For Sb2TeSe2 (R3m), the share of Sb replaced by Bi required to bring the lattice parameter a to 7.325 Å, within 0.009 Å, was established by a series of rVV10 calculations with the unnamed plane-wave code. Runs can be performed only at the settings 0, 25, 50, 75 and 100 %, and no intermediate values are accessible.

The first calculation, performed at 75 %, yielded 7.432 Å. The value was too high. To establish the direction of the change, a further run was carried out at 50 %, which gave 7.394 Å.

From a straight line through the two most recent points, the target is expected at about 5 %. The run at 0 %, the nearest available setting, yielded 7.299 Å. A straight line through the last two runs reaches the target at about 14 %. The nearest available setting, 25 %, gave 7.345 Å. The target of 7.325 Å falls between the results obtained with 0 % and 25 %, which are neighbouring settings, yet neither result lies within the tolerance. The nearer value, 7.345 Å, corresponds to 25 %. An estimate of approximately 14 % is obtained by linear interpolation.